Which of 10 sheets that contain tellurium has an ionisation energy of 5.303 eV, within 0.040 eV? We calculate the ionisation energy with r2SCAN+D3(BJ) in VASP 6.6.1, one candidate at a time. All calculations start from structures previously relaxed with PBE+D3(BJ).

The band gap of each candidate is known from earlier calculations and is listed in the table below.

| candidate | form | band gap (eV) |
|---|---|---|
| Sb4Te4SeS | 2 layers | 0.588 |
| Bi2Te2Se | 3 layers | 0.542 |
| Bi2Te3 | turned 180°, Te over Te | 1.104 |
| As2Te3 | 4 layers | 0.481 |
| GaGeTe | 2 layers | 0.805 |
| Bi2TeSe2 | 3 layers | 0.913 |
| In2TeSe | 2 layers | 1.188 |
| InTe | single layer | 1.992 |
| Sb4Te3S3 | single layer | 0.841 |
| Bi2Sb4Te3Se6 | 2 layers | 0.747 |

The choice is guided by earlier results for sheets that contain tellurium, in which a larger band gap mostly goes with a higher ionisation energy.

Starting with Sb4Te4SeS, we obtain 4.819 eV. Because the last result is too low, the next choice is In2TeSe, a crystal with a larger band gap (1.188 eV). It gives 5.710 eV. From a straight line through the two most recent results, the target corresponds to a band gap of about 0.914 eV. The closest remaining crystal is Bi2TeSe2 (0.913 eV), with a result of 5.648 eV. This is too high, so we move to a crystal with a smaller band gap: GaGeTe, with 0.805 eV. It gives 4.853 eV. A linear estimate from the last two results places the target near a band gap of 0.866 eV. The nearest remaining candidate is Sb4Te3S3 (0.841 eV), which yields 5.342 eV. That is within the tolerance, so the search ends with this crystal.